The aim here is to find the biaxial strain in the (111) plane at which the volume per atom of SrTe (rock salt) reaches 35.27 Å³ within 0.10 Å³, using PBEsol calculations in the unnamed plane-wave code. Runs are available at -3.6, -2.4, -1.2 and 0 % and at no other settings, which means the setting in question can only be one of these.

The initial run is made at 0 % and gives 36.05 Å³. It is known that stretching a crystal usually gives it more volume. With the current value too high, this pointed the search toward −1.2 %, and the run there gave 35.58 Å³. From a straight line through the last two runs, the target should be reached at about −2.0 %. The next run is therefore made at −2.4 %, the nearest setting available, and gives 35.10 Å³. Here the search stops short of success: the target 35.27 Å³ lies between the results for −2.4 % and −1.2 %, with no setting in between, and neither result is within the tolerance. The closer one is −2.4 %, at 35.10 Å³, and linear interpolation suggests about −2.0 %.